We want the uniaxial stress of Cu5Pt (Cmmm) to come to -1.121 GPa, give or take 0.100 GPa, by changing the strain along [001] under uniaxial stress. Each run is a calculation with PET-OMAD-S in UPET. Only the following settings are available for runs: -2, -1, +1 and +2 %.

Starting at +2 %, we find 1.915 GPa. The value so far is too high. Since more stretching needs more tensile stress, the next setting should be -1 %. The run at -1 % gives -0.811 GPa. Still short of the target, we go on in the same direction to -2 %, which yields -1.516 GPa. No setting meets the target of -1.121 GPa. Its value lies between the results for the neighbouring settings -2 % and -1 %, but both miss the tolerance. The nearer one is -1 %, which gives -0.811 GPa. Interpolating linearly between them, the target would be reached at about -1.4 %.